### Effect of biaxial strain in the plane normal to [111] on the pressure of PbTe (rock salt), with a target value in view

Using r2SCAN in the unnamed code, I look for the biaxial strain in the plane normal to [111] at which PbTe (rock salt) reaches a pressure of 0.66 GPa, within 0.04 GPa. Runs are available at -2.5, -2.08, -1.67, -1.25, -0.83 and -0.42 % and at no other settings.

Starting at -1.67 %, I get 0.73 GPa. My current result is too high, and stretching a crystal lowers the pressure in it. I therefore chose -0.42 % and obtained 0.18 GPa.

The target lies between the results at -1.67 % and -0.42 %, so I run -0.83 %, between them. It gives 0.35 GPa. The results at -1.67 % and -0.83 % bracket the target. I try -1.25 % in between and get 0.54 GPa. The search ends without a match. Results for -1.67 % and -1.25 %, adjacent settings, fall on either side of 0.66 GPa, and both are outside the tolerance. -1.67 % comes closest at 0.73 GPa. Interpolating linearly between them, I estimate the target setting at about -1.52 %.